The question was which of 16 crystals of space group R3 that contain oxygen would reach a mean nearest-neighbour distance of 2.008 Å, to within 0.008 Å. To answer it, the mean nearest-neighbour distance was calculated for one candidate after another with PBE, using CP2K. Before the search began, the mean atomic mass of each candidate was known. It is given below.

```
candidate   mean atomic mass (u)
NaLiNb2O6                   31.2
Na2ZrMoO6                   32.9
Li2NbOsO6                   39.3
Na2HfMoO6                   41.6
Na5Li3HfO6                  27.4
Sc3GaO6                     30.1
Mg2ZrSiO6                   26.4
GaIn2BiO6                   60.4
ScGa3O6                     35.0
ScAl3O6                     22.2
AlIn3O6                     46.7
ScAlIn2O6                   39.8
NbAg2BiO6                   61.4
ZrTiZn2O6                   36.6
Na2TiMoO6                   28.6
Sc3AlO6                     25.8
```

Earlier results showed a trend for crystals of space group R3 that contain oxygen: those with a higher mean atomic mass mostly had a larger mean nearest-neighbour distance. This guided which candidate was tried.

The search began with ScGa3O6. Its mean nearest-neighbour distance came out as 1.971 Å.

The value was too low. The next candidate therefore had a higher mean atomic mass: Na2HfMoO6, with 41.6 u, which gave 2.047 Å.

A linear estimate based on the last two results gave a mean atomic mass of about 38.2 u. The closest remaining candidate, Li2NbOsO6 at 39.3 u, gave 1.967 Å.

Since the result was below the target, I moved to a higher mean atomic mass and took ScAlIn2O6 (39.8 u). This gave 2.012 Å.

This matched the target of 2.008 Å, and the search was stopped.